For C (P6_3/mmc), the volume per atom depends on biaxial strain in the (0001) plane. Which value gives 5.59 Å³, within 0.01 Å³? LCBOP calculations in LAMMPS decide. Each run must use one of the listed settings. These are -0.8, 0, +0.8 and +1.6 %.

At 0 %, the first run gives 5.67 Å³. We know that stretching a crystal usually gives it more volume. The current value is too high. This points to -0.8 % as the next setting. The result is 5.59 Å³. Close enough. The target of 5.59 Å³ is reached, and the search ends after two runs.